Finding the share of N replaced by O that gives Si5SnN8 (Pm) a chosen maximum gap near the Fermi level

At which share of N replaced by O does the maximum gap near the Fermi level of Si5SnN8 (Pm) reach 1.70 eV, within 0.02 eV? This is answered by calculations with r2SCAN in VASP 6.6.1. Calculations are available only at the following settings: 0, 4.17, 6.25 and 12.5 %.

Run 1 is made at 12.5 %. It gives 1.03 eV. The starting setting was the most extreme one available, and the value it produced was too low. It follows that the answer must lie among the settings on one side only. The next step therefore takes 6.25 %, with the result 1.67 eV.

The direction was right and the step too short, so 4.17 % is tried next and yields 1.75 eV. The target of 1.70 eV lies between the results for 4.17 % and 6.25 %, which are neighbouring settings, but neither result is within the tolerance. The closest is 6.25 %, with 1.67 eV. A straight line between the two results reaches the target at about 5.5 %.